For Si2GeSn (R3m), the question is which thickness of a hydrogen-capped film with (11-20) faces gives a minimum direct gap of 1.940 eV, within 0.050 eV. Calculations with PBEsol, run in VASP, are used to answer it. Keep in mind that runs exist only for 4.1, 6.1, 8.1 and 10.2 Å, so the answer must be one of these settings.

The first run, at 8.1 Å, gives 1.026 eV. That lies too low. To learn which way the value moves, a second run is made at 4.1 Å. It gives 1.926 eV. That result is close enough to the target of 1.940 eV, and no further runs are needed.